## A search among films that contain nitrogen for a chosen electron affinity

The task: among 14 films that contain nitrogen, find one with an electron affinity of 2.499 eV, within 0.100 eV. Each candidate is calculated in turn with r2SCAN in GPAW. Each candidate has a known band gap. These values come from earlier calculations and are listed below.

```
candidate       crystal structure    film  band gap (eV)
AlBSbN(11-20)                P3m1   6.8 Å          0.638
YSc2In3N6(100)               C2/m  20.9 Å          1.769
Al2InN3(110)               Cmc2_1  14.7 Å          2.098
LuScAlN3(010)                Imm2   9.0 Å          1.037
InAlN2(010)                Pna2_1  10.0 Å          1.639
ZnGeN2(11-20)                 R3m   8.0 Å          0.591
Si2GeN4(010)               P2_1/m   4.4 Å          0.933
Al3AsPN(11-20)               P3m1   5.5 Å          0.986
AlN(110)              zinc blende  18.6 Å          3.348
H4BrN(110)                  P-43m  14.0 Å          4.396
Si2SnN4(010)               P2_1/m   6.1 Å          0.984
GeSnN2(010)                  Ima2  11.5 Å          0.802
BaCSNCl(010)               P2_1/m   7.0 Å          4.290
MgGeN2(11-20)                 R3m   9.6 Å          1.085
```

Among films that contain nitrogen, a larger band gap mostly goes with a smaller electron affinity. Earlier results show this. We use it to pick the next candidate.

First up: InAlN2(010), with an electron affinity of 4.022 eV.

Too high. We move to a larger band gap and pick AlN(110) (3.348 eV). The result is 2.473 eV.

This is within the tolerance. It is the crystal we were looking for.